### Finding the thickness of a film with (0001) faces at which Rh3Si2 (P-3m1) reaches a target density of states near the Fermi level

Calculations with PBE in FLEUR are used to determine the thickness of a film with (0001) faces at which the density of states near the Fermi level of Rh3Si2 (P-3m1) equals 0.446 states/eV per atom, within a tolerance of 0.009 states/eV per atom. The calculations use structures that had previously been relaxed with PBEsol. Only the settings 5, 10.1, 15.1 and 20.2 Å can be used in the calculations.

At 5 Å, the calculation yields 0.576 states/eV per atom. An initial value above the target, obtained at the limit of the range, left settings on only one side to try. Next was 15.1 Å: 0.451 states/eV per atom. Since this is within the tolerance, the search is complete.